A search was made among 12 crystals of space group P3m1 for a minimum optical phonon frequency of 99 cm⁻¹, within 7 cm⁻¹, with each candidate calculated in turn using PET-MAD-S 1.6 in UPET 0.3.1.

For each candidate, the volume per atom obtained in earlier calculations is listed in the table that follows.

```
candidate,volume per atom (Å³)
HfTiCN,10.96
CdPbTe2,40.87
Mg4TeS3,25.10
GaBBi2,26.23
Si3Sn4C,24.71
Ca2PCl,28.59
TiTa5Al2C4,13.11
SnPb2Se2S,27.96
AlGa2Sb2P,26.15
NaAgBr2,25.22
InBN2,10.55
K2Mg2SbP,34.83
```

Among crystals of space group P3m1, a larger volume per atom had been found mostly to go with a lower minimum optical phonon frequency in earlier results. The search made use of this trend. The search began with CdPbTe2, which gave a minimum optical phonon frequency of 15 cm⁻¹. To raise the result, a candidate with a smaller volume per atom was selected, namely Ca2PCl (28.59 Å³). It gave 99 cm⁻¹. The value agreed with the target of 99 cm⁻¹, so this crystal was taken as the one sought.